**Matching a desired density across crystals of space group P3m1 that contain carbon**

We sought which of 14 crystals of space group P3m1 that contain carbon has a density of 11.3 g/cm³, within 0.3 g/cm³, calculating the density one candidate at a time with PBEsol in the unnamed code. For every candidate, the mean atomic mass was available beforehand and is given below.

```
candidate	mean atomic mass (u)
Al3InC2O2	31.5
Nb4MoCN4	53.6
Nb4V2C3N3	46.0
TiTaCN	63.7
Si3Ge2SnC2	46.5
HfTiPC	67.3
Si11C	26.7
TaNb4CN4	62.1
Zr2HfC2N	66.5
V3WSi2C2	52.1
NbSi5C6	25.4
TaAlCN	58.5
Nb2WCN2	68.3
Ta2NbVC2	88.3
```

Earlier results for crystals of space group P3m1 that contain carbon show that those with a higher mean atomic mass mostly have a higher density. This guides the choice among the candidates. The first candidate is NbSi5C6, with a calculated density of 3.9 g/cm³. Being too low, this led us to a candidate with a higher mean atomic mass, namely Nb2WCN2 (68.3 u), for which the calculation gives 10.7 g/cm³. Since the result falls short of the target, we moved to a higher mean atomic mass and calculated Ta2NbVC2 (88.3 u), obtaining 11.3 g/cm³. The search therefore ends with this crystal, which is the one that was sought.